Task: among 12 crystals of three elements, find one with a formation energy of -1.1055 eV/atom ± 0.0500 eV/atom. Candidates are calculated one by one with PBEsol in VASP.

Already available for all candidates is the mean atomic mass:

```
candidate  structure  mean atomic mass (u)
VInO4           P2/c                  38.3
Ag2AuSn2        Aea2                 130.0
GaIn2Bi3       I-4m2                 154.4
BaHg2P2       I4/mmm                 120.1
ScBAs2          P3m1                  51.4
LaCeRu4        F-43m                 113.9
TiSi5C6         P3m1                  21.7
Li3Ag3Sn2       Pmm2                  72.7
NaAgBr2         R-3m                  72.7
Mo3SiO4         Imm2                  47.5
ZrTi3S8         Cmmm                  40.9
Ta2RuN3          P-6                  84.2
```

Earlier results for crystals of three elements show that those with a higher mean atomic mass mostly have a higher formation energy. This trend, which holds for crystals of three elements, was used to guide the choice.

1. The first candidate is BaHg2P2. Its formation energy comes out as -0.3987 eV/atom.
2. Above target, hence a candidate with a lower mean atomic mass: Li3Ag3Sn2 (mean atomic mass 72.7 u) gives -0.2852 eV/atom.
3. The result for Li3Ag3Sn2 moved away from the target, against the rule of thumb. The mean atomic mass is therefore not all that counts. The search is continued. Since the result is too high, VInO4 follows, its mean atomic mass being lower at 38.3 u. It gives -2.0809 eV/atom.
4. By the linear estimate, the mean atomic mass should be about 57.0 u. Nearest among the remaining crystals: ScBAs2, 51.4 u, giving -0.0651 eV/atom.
5. From a straight line through the latest two points, a mean atomic mass of about 44.6 u is expected. Mo3SiO4 (47.5 u) is calculated next: -1.0707 eV/atom.

With this result the search ends, since this crystal is the one being looked for.